Let us find the biaxial strain in the (0001) plane at which Ga3InSe2S2 (P3m1) reaches a minimum direct gap of 0.47 eV, to within 0.03 eV. We try settings one at a time, calculating each with GPAW at the PBE+D3(BJ) level. Only the settings 0, +1.2, +2.4 and +3.6 % are open to us, so we work with these.

Our first try is at 0 %, and it comes out at 0.94 eV. We began at one end of the range and got a value above the target. The search can only continue in one direction now. Trying +1.2 % gives 0.70 eV. Drawing a straight line through the last two points, we expect the target near +2.3 %. We run the closest setting, +2.4 %, and get 0.46 eV. This is within the tolerance, so the search ends here.